Which volume per atom brings the pressure of Ge (diamond) to 0.8 GPa, within 0.3 GPa? Calculations with revPBE+D3(BJ), carried out in VASP 6.6.1, settle this. Runs are possible at 21.281, 21.734, 22.186, 22.639 and 23.092 Å³ and at no other setting.

The first run, at 22.186 Å³, gives 2.0 GPa. At this stage the value is too high. Because a smaller volume means a higher pressure, the search moves to 23.092 Å³. The result is -0.7 GPa. By a linear estimate, the target lies at about 22.59 Å³. The closest setting we can use is 22.639 Å³, which gives 0.6 GPa. The tolerance is satisfied. The search therefore ends.